### Searching crystals that contain silicon for a given shear modulus

Among 12 crystals that contain silicon, we look for one with a shear modulus of 83.25 GPa, to within 3.00 GPa. Each candidate is calculated in turn, with MACE-MPA-0 in MACE 0.3.16.

The table lists the volume per atom of each candidate, as known from earlier calculations.

```
candidate	structure	volume per atom (Å³)
ZnSiO3	R-3	9.3
Si5Sn2C	Cm	20.2
Ni3IrSiGe3	Pm	13.9
CoNiIrSi6	P3m1	14.0
K2La2Si3O10	I4/mmm	12.0
Nb8FeCoSi2	P422	16.2
ZrCoNiSi2	I-4m2	13.6
SnSiO4	C222_1	17.9
SiGeS4	I-4	24.3
Pd6SiGeSn	P-6	15.9
Si3Sn	P3m1	24.0
Cr2WMoSi8	P-1	12.9
```

Among crystals that contain silicon, a larger volume per atom mostly goes with a lower shear modulus, according to earlier results. That helps us pick the next candidate.

1. The first candidate is Si5Sn2C, and its shear modulus comes out as 20.16 GPa.
2. Since the result is below the target, we pick ZrCoNiSi2, with a smaller volume per atom of 13.6 Å³. Result: 94.39 GPa.
3. The last two results, joined by a straight line, suggest a volume per atom of about 14.6 Å³. Nearest among the rest is CoNiIrSi6 with 14.0 Å³, and it comes out at 44.43 GPa.
4. The value is too low. Going to a smaller volume per atom, the next candidate is Ni3IrSiGe3 at 13.9 Å³, giving 60.91 GPa.

Let's close this search. Our rule and the runs so far tell us the right crystal should sit between 13.6 Å³ and 13.9 Å³ in volume per atom. There is no remaining candidate in that interval. Of everything we computed, ZrCoNiSi2 came closest, with 94.39 GPa.